Finding the wanted Fermi velocity among crystals that contain silicon

Which of 8 crystals that contain silicon has a Fermi velocity of 3.4 ×10⁵ m/s, to within 0.1 ×10⁵ m/s? I answer it with AM05 in VASP, one candidate after another. For the structures, I rely on relaxations done with r2SCAN before the present calculations.

The table below lists the mean atomic mass of each candidate, which is already known.

<table>
<tr><th>candidate</th><th>mean atomic mass (u)</th></tr>
<tr><td>ZrVSiC</td><td>45.6</td></tr>
<tr><td>NbVSiC</td><td>46.0</td></tr>
<tr><td>TiMoSiC</td><td>46.0</td></tr>
<tr><td>HfVSiC</td><td>67.4</td></tr>
<tr><td>TiVSiC</td><td>34.7</td></tr>
<tr><td>TiWSiC</td><td>68.0</td></tr>
<tr><td>TiCrSiC</td><td>35.0</td></tr>
<tr><td>TiTaSiC</td><td>67.2</td></tr>
</table>

Earlier results for crystals that contain silicon show that those with a higher mean atomic mass mostly have a higher Fermi velocity, and I use that to guide the choice.

1. TiTaSiC goes first, at 4.4 ×10⁵ m/s.
2. The value is too high. Next is NbVSiC, with a lower mean atomic mass of 46.0 u, and it gives 3.4 ×10⁵ m/s.

This meets the target 3.4 ×10⁵ m/s within the tolerance, and the search ends with this crystal.